Suppose we need a minimum direct gap of 2.843 eV, within 0.080 eV, and have 8 crystals of space group R-3m that contain sulfur to choose from. Using r2SCAN in GPAW, we calculate the minimum direct gap of one candidate after another. The structures used here come from an earlier relaxation with PBEsol, a different method. We already have the mean atomic mass for all of them, as listed below.

```
candidate  mean atomic mass (u)
BaMgS2                    56.44
CdPbS2                    95.93
RbLuS2                    81.14
NaLuS2                    65.52
RbScS2                    48.64
Cd2SeS                    83.96
KLuS2                     69.55
KBiS2                     78.05
```

Earlier results show a rule for crystals of space group R-3m that contain sulfur: if the mean atomic mass is higher, the minimum direct gap is mostly smaller. The choice follows this rule.

Starting with Cd2SeS, we get a minimum direct gap of 0.324 eV. Too low. We pick a crystal with a lower mean atomic mass, RbScS2 (48.64 u), and get 2.898 eV. So this is the crystal we wanted, found after two runs.